## Finding the strain along [010] under uniaxial stress that gives Si2Ge3PbN8 (Pm) a chosen band gap

The question is which strain along [010] under uniaxial stress brings the band gap of Si2Ge3PbN8 (Pm) to 1.227 eV within 0.006 eV. It is answered by runs with PW91 in SIESTA 5.4.2. The geometries come from an earlier relaxation with PBE. The available settings are limited to -3.6, -2.4, -1.2 and 0 %.

The search begins at -2.4 %, which gives 1.171 eV.

This is too low. One run does not show which way to go, so a second run follows at -3.6 %. It gives 1.102 eV.

A straight line through the last two runs reaches the target near -1.4 %. The nearest available setting is -1.2 %, which gives 1.228 eV.

This is within the tolerance of the target. The search ends with three runs in total.